**Choice of pressure for a target volume per atom of GaAlN2 (P3m1)**

For GaAlN2 (P3m1), the pressure giving a volume per atom of 10.704 Å³ (within 0.030 Å³) is determined by PBEsol calculations in VASP 6.6.1. Runs can be made at 0, 3, 6, 9 and 12 GPa and at no other settings.

The run at 0 GPa comes first and gives 10.920 Å³. The value so far is too high. Since pressure lowers the volume per atom, the next setting is 6 GPa, which gives 10.609 Å³. A straight line through the two latest results meets the target near 4.2 GPa, so 3 GPa is run next. It gives 10.759 Å³. Settings 3 GPa and 6 GPa are neighbours, and their results lie on either side of the target, 10.704 Å³. Neither is within tolerance, so no setting qualifies. The closest result is 10.759 Å³, for 3 GPa, and a straight line between the two reaches the target at about 4.1 GPa.